### Candidates for a target Fermi velocity among crystals of space group I-4m2

Candidates: 9 crystals of space group I-4m2. The Fermi velocity of each is calculated in turn with LDA in SIESTA 5.4.2 until one reaches 2.046 ×10⁵ m/s within 0.200 ×10⁵ m/s. Structures: relaxed in advance with PBEsol, not with the method used for these values. Known mean atomic mass for all candidates:

```json
[
  {"candidate": "AlCoCuIr", "mean atomic mass (u)": 85},
  {"candidate": "Ni2AuPd", "mean atomic mass (u)": 105},
  {"candidate": "NiPtSi", "mean atomic mass (u)": 94},
  {"candidate": "PtSiGe", "mean atomic mass (u)": 99},
  {"candidate": "AlCoNiCu", "mean atomic mass (u)": 52},
  {"candidate": "PdPtSi", "mean atomic mass (u)": 110},
  {"candidate": "GaSb", "mean atomic mass (u)": 96},
  {"candidate": "Ni2PdPt", "mean atomic mass (u)": 105},
  {"candidate": "AlCoCuRu", "mean atomic mass (u)": 63}
]
```

The choice of candidate follows a trend seen in earlier results for crystals of space group I-4m2. There, a higher mean atomic mass mostly comes with a higher Fermi velocity.

The first candidate is AlCoCuIr, with a Fermi velocity of 2.324 ×10⁵ m/s. Since the value exceeds the target, AlCoCuRu is chosen next for its lower mean atomic mass of 63 u. Result: 2.064 ×10⁵ m/s. This crystal is the one sought. The search is complete.